The in-plane stress of CaO (rock salt) is to be brought to 3.950 GPa (tolerance 0.400 GPa) by varying the biaxial strain in the (111) plane. Each run uses r2SCAN in the unnamed plane-wave code. Settings that can be run are limited to -1.6, -0.8, +0.8 and +1.6 %.

At -0.8 % the first run gives -2.062 GPa.

Current value: too low. Since more stretching needs more tensile stress, the next setting is +0.8 %. Result: 1.941 GPa.

A straight line through the last two runs reaches the target at about +1.60 %. Nearest available setting +1.6 %: 3.786 GPa.

That meets the target 3.950 GPa within tolerance. Search stopped after three runs.

Runs, in chronological order:

| strain (%) | in-plane stress (GPa) |
|---|---|
| -0.8 | -2.062 |
| 0.8 | 1.941 |
| 1.6 | 3.786 |